# A search among crystals of space group R3m for a chosen effective hole mass

The question was which of 11 crystals of space group R3m had an effective hole mass of 0.53 mₑ, within 0.04 mₑ. The effective hole mass was calculated for one candidate at a time with PBEsol in VASP 6.6.1.

Values of the band gap for all candidates came from earlier calculations and are shown below.

| candidate | band gap (eV) |
|---|---|
| Al3B2As3P2 | 0.421 |
| ScInCd3O6 | 0.527 |
| Al3InAs4 | 0.918 |
| AlCdSbSe | 0.384 |
| MgZn6O7 | 0.779 |
| Al3Ga5As4P4 | 0.939 |
| CdPb3Se3S | 0.338 |
| Al5In2P7 | 1.028 |
| Li3NbTeS3 | 2.221 |
| In4CdP4Se | 0.412 |
| Y2ScGaN4 | 0.493 |

In selecting candidates, I relied on the trend found earlier for crystals of space group R3m: those with a larger band gap mostly showed a larger effective hole mass.

1. For the first candidate, CdPb3Se3S, the calculation gave an effective hole mass of 0.20 mₑ.
2. As the result lay below the target, MgZn6O7 was taken next for its larger band gap of 0.779 eV, and it gave 0.51 mₑ.

This crystal met the target within the tolerance, which concluded the search after two runs.